For ScTlS2 (P6_3/mmc), the biaxial strain in the (10-10) plane was sought at which the electronic permittivity equalled 8.503 to within 0.010. The electronic permittivity was calculated with PBE using Quantum ESPRESSO. No settings other than -1.2, 0, +1.2 and +2.4 % could be used for the runs.

The initial setting was 0 %, for which 8.576 was obtained. Being too high, the result called for a second run, since one run alone did not indicate the direction. At -1.2 %, the value was 8.669. A straight line through the last two results reached the target at about +0.9 %. The nearest available setting was +1.2 %, which gave 8.501. This value satisfied the tolerance set for the target, and the search finished after three runs in total.